## Candidates among crystals that contain sulfur for a specified Young's modulus

I search 10 crystals that contain sulfur for a Young's modulus of 57.93 GPa ± 2.00 GPa, calculating one candidate after another with PET-OMAD-S in UPET 0.3.1.

I start from the formation energies of the candidates, which earlier calculations provide:

| candidate | structure | formation energy (eV/atom) |
|---|---|---|
| MgHg2S3 | Pmn2_1 | -0.596 |
| MgSc4ZnS8 | F-43m | -1.738 |
| HgPbTeS | Pmm2 | -0.208 |
| LiCuS | half-Heusler | -0.756 |
| CdHg3S4 | Cm | -0.299 |
| Hg3Te2S | P3m1 | -0.118 |
| CdHg5Te3S3 | P3m1 | -0.163 |
| Zn2SeS | R3m | -0.740 |
| Zn3CdTeS3 | P3m1 | -0.617 |
| Zn5CdTe2Se3S | Cm | -0.564 |

Guide for the choice: in earlier results for crystals that contain sulfur, crystals with a higher formation energy have mostly had a lower Young's modulus.

1. The search begins with LiCuS, with a Young's modulus of 112.74 GPa.
2. Above the target, so the next candidate should have a higher formation energy. Hg3Te2S, at -0.118 eV/atom, gives 34.84 GPa.
3. A straight line through the last two results puts the target at a formation energy of about -0.307 eV/atom. Of those left, CdHg3S4 comes nearest (-0.299 eV/atom), and it gives 38.87 GPa.
4. The result is below the target. Next is Zn3CdTeS3, whose formation energy is lower at -0.617 eV/atom. It gives 64.27 GPa.
5. The linear estimate from the last two runs is a formation energy near -0.538 eV/atom. The closest remaining candidate is Zn5CdTe2Se3S, at -0.564 eV/atom. It gives 62.66 GPa.

Search ended without a match. The results and the guiding rule point to a formation energy between -0.564 eV/atom and -0.299 eV/atom, but none of the remaining candidates falls in that interval. Closest result: Zn5CdTe2Se3S, with 62.66 GPa.